The band gap of K2PtH4 (I4/mmm) should come to 4.45 eV, within 0.03 eV. Calculations in GPAW with PBE0@PBE show at which thickness of a film with (100) faces this happens. A prior relaxation with PBEsol supplies the structures used here. Runs are possible only at 5.7, 8.5, 11.4 and 14.2 Å.

Starting at 5.7 Å, the calculation returns 5.06 eV. The first run sits at an end of the available range, and its value is too high. This leaves settings on one side only. The next run uses 8.5 Å and gives 4.66 eV. The result moves closer but still misses the target. A run further on, at 14.2 Å, gives 4.46 eV. This lies within the tolerance, so the search ends after three runs.